### Band gap across crystals with the half-Heusler structure and choice of a crystal with the wanted value

Which of 12 crystals with the half-Heusler structure has a band gap of 1.84 eV, within 0.20 eV? To answer this, the band gap was calculated for one candidate at a time with HSE06 in VASP. The geometries used here come from an earlier relaxation with PBEsol.

The table that follows gives the mean atomic mass of each candidate, known in advance.

```
candidate  mean atomic mass (u)
YPdBi                    134.77
CaHF                      20.03
YPtBi                    164.32
HfNiSn                   118.63
BaHF                      52.45
LuNiSb                   118.47
ZrNiSn                    89.54
LuPdSb                   134.38
LuPtSb                   163.94
HfAlCu                    89.67
TiPdGe                    75.64
ZrCoSb                    90.64
```

The choice of candidates was guided by earlier results for crystals with the half-Heusler structure, in which those with a higher mean atomic mass mostly show a smaller band gap.

First in line is ZrNiSn, yielding 0.60 eV.

Since the value is below the target, the next choice is BaHF, whose mean atomic mass is lower at 52.45 u. The result is 4.97 eV.

A linear estimate from the last two results places the target near a mean atomic mass of 79.02 u, so TiPdGe, at 75.64 u the closest among those left, is calculated next. It yields 1.01 eV.

Based on the results so far and the rule guiding the search, the sought crystal should have a mean atomic mass between 52.45 u and 75.64 u. None of the untried candidates falls in this interval, so the search ended without a match after three runs. The closest result was that of TiPdGe, at 1.01 eV.